Finding the share of Al replaced by In that gives Al5GaN6 (P31m) a chosen formation energy

The question is which share of Al replaced by In brings the formation energy of Al5GaN6 (P31m) to -0.58 eV/atom, within 0.06 eV/atom. Runs with PBEsol in VASP 6.6.1 are used to find it. Only the settings 0, 20, 60, 80 and 100 % are accessible in the calculations.

The first run, at 80 %, gives -0.37 eV/atom.
This value is too high. A single run does not show which way to go, so a second run is made at 20 %. It gives -1.11 eV/atom.
A straight line through the last two runs reaches the target at about 63 %. The nearest available setting is 60 %, which gives -0.60 eV/atom.
With this result, the target of -0.58 eV/atom is met within the tolerance. The search is complete.